At what share of Si replaced by Ge is the maximum zone-centre vibration frequency of Si (diamond) equal to 517.9 cm⁻¹, within 7.0 cm⁻¹? We settle this with Tersoff calculations in LAMMPS. In this set of calculations, runs are possible at 0, 25, 62.5, 75 and 100 % and nowhere in between.

Our first calculation is at 75 %, and it gives 434.2 cm⁻¹. The value is too low, and one run alone does not show the direction, so we add a run at 100 %. Result: 329.9 cm⁻¹. A straight line through the last two runs reaches the target at about 55 %. The nearest available setting is 62.5 %, and it gives 438.7 cm⁻¹. Going by a straight line through the two latest runs, the target sits at about 35 %. We run at 25 % and obtain 518.0 cm⁻¹. That is within the tolerance, so the search ends here after four runs.